We look for the strain along [0001] under uniaxial stress at which the volume per atom of SiGe (P3m1) reaches 21.560 Å³ within 0.020 Å³, and answer this with SCAN calculations in GPAW 26.7.0. Only the settings -0.75, 0, +0.75 and +1.5 % are open to calculation.

Our first run uses 0 % and returns 21.306 Å³. The value so far is too low. Since stretching a crystal usually gives it more volume, the next run moves to +1.5 %, which gives 21.553 Å³. With this value inside the tolerance, no further run is needed.